Using PET-MAD-S 1.6 in UPET, I calculate the formation energy of one candidate at a time until one of 8 crystals with the wurtzite structure that contain arsenic reaches 0.486 eV/atom, within 0.030 eV/atom.

As a guide, here is the known mean atomic mass of each candidate.

<table>
<tr><th>candidate</th><th>mean atomic mass (u)</th></tr>
<tr><td>TaAs</td><td>127.9</td></tr>
<tr><td>AlAs</td><td>51.0</td></tr>
<tr><td>BiAs</td><td>142.0</td></tr>
<tr><td>WAs</td><td>129.4</td></tr>
<tr><td>CdAs</td><td>93.7</td></tr>
<tr><td>GaAs</td><td>72.3</td></tr>
<tr><td>InAs</td><td>94.9</td></tr>
<tr><td>BAs</td><td>42.9</td></tr>
</table>

For crystals with the wurtzite structure that contain arsenic, earlier results suggest that the formation energy is mostly higher where the mean atomic mass is higher. I let this guide the search.

For CdAs, the first crystal I calculate, the result is 0.130 eV/atom. To bring the value up, I go to a crystal with a higher mean atomic mass: WAs (129.4 u). It gives 0.494 eV/atom. This crystal meets the requirement, so no further candidates need to be checked.